# Identifying a crystal with a chosen Sommerfeld coefficient among crystals that contain aluminium

Using PBEsol+DMFT in w2dynamics, we calculate the Sommerfeld coefficient of 12 crystals that contain aluminium in sequence until one reaches 0.650 mJ/(K²·mol of atoms) within 0.060 mJ/(K²·mol of atoms). The structures used here were obtained from an earlier relaxation with r2SCAN. DMFT describes the paramagnet at 600 K. Below, each candidate is given with its quasiparticle mass enhancement from prior calculations.

```
candidate	structure	mass enhancement
HfAlNi2	Heusler	1.230
TiAl3Ni2	P4/mmm	1.238
Nb3Al	Pm-3n	1.140
AlCo2SiGe2	P-4m2	1.183
Al5Fe3	P4/mmm	1.392
AlCoGe	P4_2/mmc	1.219
Al5Mo	P6_322	1.058
NbAl5Ni2	I4/mmm	1.085
Nb4AlSiN2	P-6m2	1.092
Ti2AlW	P4/mmm	1.096
Al3NiCu2	P-3m1	1.037
Al4CuRu	C2/m	1.067
```

Earlier results for crystals that contain aluminium show that a larger quasiparticle mass enhancement mostly goes with a larger Sommerfeld coefficient, which guides the choice of candidates.

1. We start with Al4CuRu, which gives 0.549 mJ/(K²·mol of atoms).
2. Since the value lies below the target, we choose NbAl5Ni2, a crystal with a larger quasiparticle mass enhancement (1.085). It returns 0.642 mJ/(K²·mol of atoms).

This is the crystal sought, and the search ends after two runs.